**Biaxial strain in the (0001) plane as a control of the in-plane stress in GaBAsN (P-6m2)**

Using PET-OMAD-S+D3(BJ) in UPET, we search for the biaxial strain in the (0001) plane at which GaBAsN (P-6m2) has an in-plane stress of -5.9 GPa, to within 0.5 GPa. Calculations are available only at -1, -0.5, +0.5 and +1 %.

The calculation at +1 %, the starting point, gives 5.0 GPa. It is known that more stretching needs more tensile stress. As the result was too high, the search moved to -0.5 % and obtained -2.7 GPa. A straight line through the last two runs reaches the target at about -1.12 %. The nearest available setting, -1 %, gives -5.6 GPa. With this, the search for -5.9 GPa is complete after three runs.